The minimum direct gap of AuBr (I4_1/amd) is to be brought to 1.24 eV, within 0.07 eV, by choosing the pressure. The calculations use PySCF 2.15.1 with HSE06. Before these calculations, the structures were relaxed with PBE. Calculations can be done at 0, 2, 4 and 6 GPa and at no other setting.

A first calculation at 0 GPa yields 2.70 eV. A value that is too high at the outermost setting leaves a single direction open. The search therefore continues with 4 GPa and obtains 1.54 eV. The direction was right, but the step was too short. A run further on, at 6 GPa, gives 1.23 eV. With this value the target of 1.24 eV is met, and no further run is needed.